Value of the share of Ta replaced by Ti for a chosen lattice parameter a in TaC (rock salt)

The lattice parameter a of TaC (rock salt) should reach 4.3326 Å, within 0.0070 Å. The share of Ta replaced by Ti needed for this is found from PBE calculations in GPAW. Calculations are available only at the following settings: 0, 25, 50, 75 and 100 %.

Starting at 50 %, the value comes out as 4.4147 Å. A second run is needed to find the direction, since the value is too high. At 25 % it gives 4.4480 Å. The change moved away from the target. A run on the other side, at 100 %, gives 4.3357 Å. This is within the tolerance, which ends the search after three runs.